# Choosing the biaxial strain in the (001) plane at which TiO2 (I4_1/amd) attains a required band gap

This section looks for the biaxial strain in the (001) plane at which the band gap of TiO2 (I4_1/amd) comes to 2.071 eV (to within 0.010 eV). The calculations use PBEsol in Quantum ESPRESSO. The choice of settings is limited to -1.5, -0.75, 0, +0.75 and +1.5 %, and no further values can be calculated.

We begin at 0 %, which gives 2.102 eV. Too high, then. Since one run alone does not indicate the direction, we make a second at +0.75 % and obtain 2.031 eV. No available setting meets the tolerance. The neighbouring settings 0 % and +0.75 % give results on either side of 2.071 eV, and the closest is 0 %, at 2.102 eV. Interpolating linearly between them, the target would be reached at roughly +0.33 %.